Finding a crystal with a chosen band gap among crystals that contain mercury

Among 12 crystals that contain mercury, we look for one with a band gap of 1.60 eV within 0.10 eV, calculating the band gap with PBE0@PBE in GPAW for one candidate at a time. We use crystal structures that were relaxed beforehand with PBE. For all candidates, the mean atomic mass is known in advance, as the following table shows.

| candidate | structure | mean atomic mass (u) |
|---|---|---|
| CdHgS2 | Pmm2 | 94 |
| MgHg3S4 | Amm2 | 94 |
| MgCd3HgTe5 | R3m | 120 |
| Mg2ZnCd4HgTe8 | Imm2 | 112 |
| Cd2HgSeS2 | P3m1 | 95 |
| RbKHgO2 | I4mm | 71 |
| ZnCdHgS3 | P3m1 | 79 |
| Al2HgS4 | spinel | 55 |
| Cs2HgO2 | I4/mmm | 100 |
| K2Hg3Ge2S8 | C2 | 72 |
| AgHgAsS3 | Cc | 80 |
| Na2HgO2 | I4/mmm | 56 |

The choice follows a trend from earlier results for crystals that contain mercury: where the mean atomic mass is higher, the band gap is mostly smaller. The search starts at CdHgS2, whose band gap is 1.73 eV. To bring the result down, we take a crystal with a higher mean atomic mass, namely Cd2HgSeS2 at 95 u. Its result is 1.60 eV. This crystal meets the target of 1.60 eV, and the search stops.